This section looks for the pressure at which SiGeSnS6 (Cc) has a mean nearest-neighbour distance of 2.204 Å. A deviation of 0.001 Å is allowed. The calculations use PBE in GPAW. Results can be computed for 0, 1, 2 and 3 GPa, but not for any other setting.

I started at 0 GPa. This gives 2.220 Å.

So far the result is too high. Since pressure usually brings the atoms closer together, the next setting should be 1 GPa. The run with 1 GPa gives 2.214 Å.

A linear estimate from the last two runs puts the target near 2.7 GPa. The closest setting I can use is 3 GPa. The result there is 2.204 Å.

The target of 2.204 Å is met within the tolerance. The search took three runs.